We want the biaxial strain in the (010) plane at which the band gap of Ba3Ti2SnO9 (Cmmm) reaches 2.26 eV, within 0.01 eV, and we find it with PBE calculations in CP2K. The geometry comes from another method: we relax each crystal structure with PBEsol before computing anything else. The settings we can actually compute are -0.75, 0, +0.75 and +1.5 %, and that is the full list.

Our first try is at +0.75 %, and it comes out at 2.22 eV. That is too low, and one run doesn't tell us which way to go, so we try −0.75 % next, which gives 2.31 eV. We take a linear estimate through the last two runs: about +0.08 %. The nearest available setting, 0 %, gives 2.27 eV. This one lands close enough to 2.26 eV, inside the tolerance, and the search ends.